## Search over biaxial strain in the (001) plane for a target volume per atom of W2C (Pbcn)

At which biaxial strain in the (001) plane does the volume per atom of W2C (Pbcn) come to 12.52 Å³, to within 0.02 Å³? Calculations with PBE in VASP are used to find out. Only the settings -2.4, -1.6, -0.8 and 0 % can be run.

At 0 %, the calculated value is 12.63 Å³. So far the value is too high. It is known that stretching a crystal usually gives it more volume. The next setting is therefore -1.6 %, which gives 12.40 Å³. A straight line through the last two points meets the target at about -0.77 %, so the next run is at -0.8 %, the nearest available setting. It gives 12.52 Å³. The deviation from the target is within the tolerance, which ends the search.